Which biaxial strain in the (0001) plane gives Mg3P2 (P-3m1) a minimum direct gap of 1.851 eV, within 0.020 eV? Calculations with PBEsol, carried out in FLEUR, settle this. No settings other than -1, -0.5, 0, +0.5 and +1 % can be run.

The first setting tried is 0 %. It gives 1.758 eV. The result lies below the target. A single run gives no direction, so the next run is at -0.5 %. This yields 1.841 eV. The target is reached at -0.5 %, where the value is 1.841 eV. Altogether two runs were made.